Which share of Au replaced by Co yields a Debye temperature of 458.3 K (within 20.0 K) for Au (fcc)? We answer with PBE calculations in VASP. Only 0, 25, 50, 75 and 100 % are available as settings for the runs.

We begin with 75 %. The result is 388.5 K. The value is too low. A single run cannot show the direction, so a second run at 25 % follows and gives 136.2 K.

A straight line through the last two runs reaches the target at about 89 %. The nearest available setting, 100 %, gives 508.5 K. The search ends without a match. Settings 75 % and 100 % lie next to each other and enclose the target 458.3 K, yet both miss the tolerance. We report 100 % as the closest, at 508.5 K, and estimate by linear interpolation that the target corresponds to about 90 %.